## Tuning the lattice parameter c of MoSi2 (I4/mmm) by pressure

This entry seeks the pressure at which MoSi2 (I4/mmm) has a lattice parameter c of 7.847 Å. A deviation of 0.006 Å is accepted. The runs use MACE-MPA-0 in MACE 0.3.16. Each run must use one of the settings 0, 4, 8 and 12 GPa.

Run one is at 0 GPa. It gives 7.929 Å.

The value so far is too high. It is known that pressure usually shortens the lattice parameters. The next setting is chosen on the side this points to. That setting is 8 GPa. It gives 7.843 Å. This is close enough to the target. No further runs are needed.